### Finding the biaxial strain in the (10-10) plane that gives Bi2Se (P-3m1) a set density

At which biaxial strain in the (10-10) plane would the density of Bi2Se (P-3m1) come to 8.404 g/cm³, within 0.010 g/cm³? We answered this with r2SCAN runs in GPAW 26.7.0. The search was limited to the settings for which runs were possible, namely 0, +1, +2 and +3 %.

The search began at 0 %, with a result of 8.698 g/cm³. So far the value had been too high. As stretching a crystal usually lowers its density, the search continued at +1 %, where the result was 8.602 g/cm³. From a straight line through the last two points, the target lay at about +3.1 %. The run at +3 %, the nearest setting, gave 8.409 g/cm³. It was within the tolerance, so the search stopped there.

The runs described above are summarised below in chronological order.

| strain (%) | density (g/cm³) |
|---|---|
| 0 | 8.698 |
| 1 | 8.602 |
| 3 | 8.409 |